## Finding the biaxial strain in the (0001) plane that gives MgGeN2 (R3m) a chosen strain normal to the plane

We seek the biaxial strain in the (0001) plane at which MgGeN2 (R3m) has a strain normal to the plane of 0.31 %, to within 0.06 %, and we use MACE-MPA-0+D3(BJ) in MACE to find it. We can run the calculation only at -1.6, -0.8, +0.8 and +1.6 %.

The first run, at -1.6 %, gives 0.61 %. The value so far is too high. Since a crystal that is stretched in a plane usually gets thinner across it, the next run moves to +0.8 %, which gives -0.29 %. The last two runs, joined by a straight line, point to roughly -0.80 %. We choose -0.8 %, the nearest available setting, and find 0.30 %. This lies within the tolerance, and the search ends after three runs.